# Setting the band gap of Bi2Te3 (single layer) by varying the biaxial strain in its plane

We determine the biaxial strain in its plane at which Bi2Te3 (single layer) has a band gap of 1.35 eV. The tolerance is 0.01 eV. Calculations use r2SCAN as implemented in VASP 6.6.1. The crystal structures were relaxed beforehand with PBEsol. Calculations are available only at -1, 0, +1 and +2 %.

At +2 %, the first calculation yields 1.12 eV. A value that is too low results from the first, extreme setting. Only the settings on one side stay in play. +1 % follows and gives 1.23 eV. We draw a straight line through the last two results. It reaches the target at about -0.1 %. At 0 %, the nearest option, we obtain 1.34 eV. The search is complete after three runs, as this result lies within the tolerance.